## Screening crystals that contain erbium for a given elastic constant C13

This brief looks among 8 crystals that contain erbium for one with an elastic constant C13 of 55 GPa, with a tolerance of 4 GPa. Runs use SevenNet-0 in SevenNet, one candidate at a time. The table below lists the mean nearest-neighbour distance of every candidate, taken from earlier calculations.

| candidate | structure | mean nearest-neighbour distance (Å) |
|---|---|---|
| ErTaC2 | R-3m | 2.3087 |
| LaErAsP | R3m | 2.8967 |
| ErNbInC | P6_3mc | 2.4762 |
| ErMn2AlAs | I4mm | 2.5442 |
| ErTaS2O2 | R-3m | 2.2873 |
| LiErAg2 | P4/mmm | 3.0185 |
| ErVC2 | R-3m | 2.2114 |
| ErMnCoSi2 | I-4m2 | 2.4531 |

I rely on a trend from earlier results for crystals that contain erbium: those whose mean nearest-neighbour distance is larger mostly have an elastic constant C13 that is lower.

I start with ErTaC2, which gives 145 GPa. Too high. I pick LaErAsP, with a larger mean nearest-neighbour distance of 2.8967 Å, and get 56 GPa. This crystal meets the target, which ends the search after two runs.